Matching a required estimated Vickers hardness within crystals that contain gallium

Goal: pick, from 8 crystals that contain gallium, a crystal with an estimated Vickers hardness of 3.83 GPa within 0.09 GPa. The estimated Vickers hardness comes from SevenNet-0 runs in SevenNet, one candidate at a time.

The following table gives the formation energy of the candidates, taken from earlier calculations.

```
candidate	structure	formation energy (eV/atom)
AlGaIn3P5	C222_1	-0.33
AlGa3In2Sb6	P3m1	-0.13
Al2Ga3InSb6	P3m1	-0.15
GaInAsN	I2_12_12_1	-0.01
Al3GaIn2P5N	P31m	-0.41
AlGa2SbAs2	P3m1	-0.31
GaInSb2	Ima2	-0.12
Ga3InSb2As2	Cm	-0.21
```

Within crystals that contain gallium, a higher formation energy mostly means a lower estimated Vickers hardness, as earlier results show. This trend steers the selection.

The first candidate is GaInSb2, with an estimated Vickers hardness of 1.96 GPa. The result falls short of the target. We move to a lower formation energy and take AlGaIn3P5 (−0.33 eV/atom), which yields 4.34 GPa. A straight line through the last two results puts the target at a formation energy of about −0.29 eV/atom. The closest remaining candidate is AlGa2SbAs2, at −0.31 eV/atom, and it gives 3.36 GPa. The search ends without a match. The results so far and the search rule put the wanted crystal at a formation energy between −0.33 eV/atom and −0.31 eV/atom, but no untried candidate falls in that range. The closest result belongs to AlGa2SbAs2, at 3.36 GPa.